We want the pressure at which Al3Co2CuW2 (Pmmm) has a mean nearest-neighbour distance of 2.5605 Å, with a tolerance of 0.0020 Å. Each run is a PET-MAD-S 1.6 calculation in UPET. Runs can be done at 0, 4, 8 and 12 GPa, and at no other setting.

At 0 GPa, the first run gives 2.5741 Å. At this point the result is too high. It is known that pressure usually brings the atoms closer together. Applying this, the next setting is 8 GPa, and the run gives 2.5457 Å. The linear estimate from the last two runs is about 3.8 GPa. At 4 GPa, the nearest available setting, the result is 2.5596 Å. This lies within the tolerance around the target, and the search is complete after three runs.